At which biaxial strain in the (001) plane does the band gap of ScTaO4 (Cmc2_1) reach 3.006 eV, within 0.020 eV? I answer this question with PBEsol calculations in Quantum ESPRESSO 7.5. The settings at which I am able to carry out runs are 0, +1, +2 and +3 %.

A run at 0 % comes first, and it yields 3.446 eV. Since I began at an extreme setting and the value was too high, every remaining candidate lies on one side of it. I therefore move to +2 % and obtain 3.121 eV.

A linear estimate based on the last two runs gives about +2.7 %. Since +3 % is the nearest setting available, I run it and find 2.997 eV. This is within the tolerance, so the search ends here.